This search goes through 12 films that contain strontium one at a time, calculating the surface energy with PBEsol in Quantum ESPRESSO, until one reaches 0.57 J/m² within 0.05 J/m². Values of mean nearest-neighbour distance already calculated for the candidates:

| candidate | crystal structure | film | mean nearest-neighbour distance (Å) |
|---|---|---|---|
| Ba3Sr(110) | Fm-3m | 13.7 Å | 4.11 |
| Ba2Sr2P2O(100) | I4/mmm | 4.8 Å | 2.75 |
| Sr2CuO3(001) | Immm | 18.8 Å | 2.12 |
| SrCaF4(11-20) | R-3m | 5.9 Å | 2.32 |
| Rb5Sr2Bi3(100) | I4/mmm | 5.9 Å | 3.53 |
| SrLi4N2(110) | I4_1/amd | 6.7 Å | 1.97 |
| CsSrBr3(100) | Pnma | 4.2 Å | 3.02 |
| SrCo2P2(101) | I4/mmm | 10.6 Å | 2.33 |
| SrVN2(010) | P2_1/c | 7.3 Å | 1.95 |
| SrCaPCl(110) | P4/mmm | 15.2 Å | 2.85 |
| Sr2ZnWO6(010) | P2_1/c | 5.6 Å | 1.94 |
| SrPd2Ge2(100) | I4/mmm | 6.5 Å | 2.61 |

Earlier results for films that contain strontium show that those with a larger mean nearest-neighbour distance mostly have a lower surface energy, which guides the choice here.

First up is SrLi4N2(110), which gives 1.45 J/m². Above target, hence a candidate with a larger mean nearest-neighbour distance: Rb5Sr2Bi3(100), with 3.53 Å, giving 0.23 J/m². By a linear estimate the target sits at a mean nearest-neighbour distance of about 3.10 Å, so the next candidate is CsSrBr3(100), with 3.02 Å, the nearest of those left. Result: 0.23 J/m². As the result is below the target, the next candidate should have a smaller mean nearest-neighbour distance. SrPd2Ge2(100), at 2.61 Å, comes out at 1.04 J/m². The last two results, joined by a straight line, point to a mean nearest-neighbour distance of about 2.85 Å. Running SrCaPCl(110) (2.85 Å), the nearest remaining, gives 0.34 J/m². On a straight line through the last two results, the target would lie at a mean nearest-neighbour distance of roughly 2.77 Å. Among the remaining candidates Ba2Sr2P2O(100) comes closest, with 2.75 Å. It gives 0.57 J/m². That is the one. Six runs in all.